**MgTe (wurtzite): shortest interatomic distance as a function of biaxial strain in the plane normal to [001]**

Calculations with LDA, performed in the unnamed code, were used to establish at which biaxial strain in the plane normal to [001] the shortest interatomic distance of MgTe (wurtzite) came to 2.744 Å within a tolerance of 0.002 Å. Only the settings -3, -2.4, -1.8, -1.2 and 0 % were accessible to the calculations.

The first run, at 0 %, gave 2.757 Å. The current value was too high, and because stretching a crystal usually moves its atoms apart, the search turned to the side this implied. At −1.2 % the result was 2.743 Å. This met the target of 2.744 Å within the tolerance, and no further runs were made.